### Setting the uniaxial stress of Si3N4 (P6_3/m) through the strain along [0001] under uniaxial stress

We determine the strain along [0001] under uniaxial stress for which the uniaxial stress of Si3N4 (P6_3/m) comes to -4.8 GPa, within 1.0 GPa, by a sequence of calculations with PBEsol in the unnamed code. At settings other than -2, -1, +1 and +2 %, no runs could be done.

The first run, at +2 %, gives 9.3 GPa. The current result is too high, and more stretching needs more tensile stress. This fixes the side on which the next setting is chosen. At +1 % the calculation gives 4.8 GPa. By a linear estimate based on the last two runs, the target lies at about -1.1 %. The next run is therefore at -1 %, with the result -5.0 GPa. This result is close enough to the target of -4.8 GPa, so the search stops here, after three runs in total.